For Pt (fcc), we search for the share of Pt replaced by Au at which the maximum zone-centre vibration frequency equals 195.36 cm⁻¹ within 3.00 cm⁻¹. All runs use PET-OMAD-S in UPET 0.3.1. Runs are possible at 0, 25, 50, 75 and 100 %, and at no other setting.

A first run at 50 % returns 176.21 cm⁻¹. Since the value is too low and the direction unknown, we add a run at 75 %. It returns 162.77 cm⁻¹. The last two runs, joined by a straight line, reach the target near 14 %. The run at 25 %, the nearest setting, returns 186.28 cm⁻¹. A straight line through the last two runs reaches the target at about 6 %. The nearest available setting, 0 %, gives 195.59 cm⁻¹. We accept this result, since it falls within the tolerance around the target 195.36 cm⁻¹. The search ends after four runs.